This entry searches for the biaxial strain in the (0001) plane at which the density of ZnS (P6_3mc) is 4.11 g/cm³, allowing 0.01 g/cm³. PET-MAD-S 1.6+D3(BJ) calculations in UPET supply the values. Runs are possible only at the following settings: 0, +0.5, +1 and +1.5 %.

The first run, at 0 %, gives 4.20 g/cm³. The value so far is too high. Since stretching a crystal usually lowers its density, the next run moves to +1 %, which gives 4.14 g/cm³.

A linear estimate from the last two points puts the target near +1.50 %. I run at +1.5 %, the closest setting, and get 4.11 g/cm³. This meets the target of 4.11 g/cm³ within the tolerance, which ends the search.